## Adjusting share of Ge replaced by Sn in Ge (diamond) until the longitudinal speed of sound matches the target

I am searching for the share of Ge replaced by Sn that brings the longitudinal speed of sound of Ge (diamond) to 3.453 km/s, within 0.030 km/s. Each run is a PBE calculation in the unnamed code. I can only run the calculations at 0, 25, 50, 87.5 and 100 %.

First setting tried: 87.5 %. Result: 3.522 km/s.

The value is above the target. To find out which way to move, I ran 100 %, which gives 3.438 km/s. Good enough: the result is within tolerance, and I made two runs in total.